Selecting from crystals that contain tantalum by transverse speed of sound

Calculations with PBEsol in the unnamed plane-wave code, done for one candidate at a time, are used to find which of 12 crystals that contain tantalum has a transverse speed of sound of 2.76 km/s, within 0.05 km/s. Known values of mean nearest-neighbour distance, from earlier calculations, are collected in the table below for all candidates.

\begin{tabular}{lrr}
\hline
candidate & structure & mean nearest-neighbour distance (Å) \\
\hline
Ta2Mo3 & R-3m & 2.724 \\
TaW2Mo & F-43m & 2.748 \\
TaAlRhRu & P4mm & 2.608 \\
TaWMoC2 & R3m & 2.134 \\
TiTaVN3 & P-6 & 2.000 \\
TiTaCN & Pmm2 & 2.189 \\
TaAlCuAg & P4mm & 2.632 \\
TaCo5 & C2/m & 2.426 \\
Ta2VN3 & P-6 & 2.044 \\
TaCu3S4 & I-42m & 2.270 \\
TaW2 & I4/mmm & 2.743 \\
TaCo2 & cubic Laves & 2.484 \\
\hline
\end{tabular}

Guiding the choice is a trend seen in earlier results for crystals that contain tantalum: a larger mean nearest-neighbour distance mostly goes with a lower transverse speed of sound.

For TaWMoC2, the first candidate, the result is 3.24 km/s. This is too high, so a crystal with a larger mean nearest-neighbour distance comes next: TaCo5, whose mean nearest-neighbour distance is 2.426 Å. It gives 3.00 km/s. The last two results, joined by a straight line, point to a mean nearest-neighbour distance of about 2.718 Å. Taking Ta2Mo3 (2.724 Å), the closest remaining, gives 2.79 km/s. With this crystal found, the search is complete after three runs.